## Finding the right biaxial strain in the (001) plane for a target mean nearest-neighbour distance of HfO2 (Pca2_1)

We want to find the biaxial strain in the (001) plane at which HfO2 (Pca2_1) has a mean nearest-neighbour distance of 2.0623 Å, to within 0.0010 Å. The calculations use PBEsol in VASP. Keep in mind that the runs are limited to -1.2, 0, +1.2 and +2.4 %.

Our first calculation is at 0 %, and it gives 2.0540 Å. So far the result is too low. We know that stretching a crystal usually moves its atoms apart. That points us to +2.4 %, and this run gives 2.0686 Å. Drawing a straight line through the last two results, we expect the target at about +1.4 %. At +1.2 %, the nearest setting we can use, the result is 2.0629 Å. That is within the tolerance, so the search ends here after three runs.